**Setting the pressure to reach a chosen lattice parameter a in SiO2 (P3_121)**

At which pressure does the lattice parameter a of SiO2 (P3_121) come to 4.59 Å? We accept results within 0.03 Å. The calculations use PET-MAD-S 1.6 in UPET. Only the following settings are possible for the runs: 0, 5, 10 and 20 GPa.

The first run is at 0 GPa. It gives 4.92 Å. The result was too high, so the setting had to change. From physics, pressure usually shortens the lattice parameters. This points to 10 GPa, which gave 4.60 Å. This result is within the tolerance. The search took two runs in total.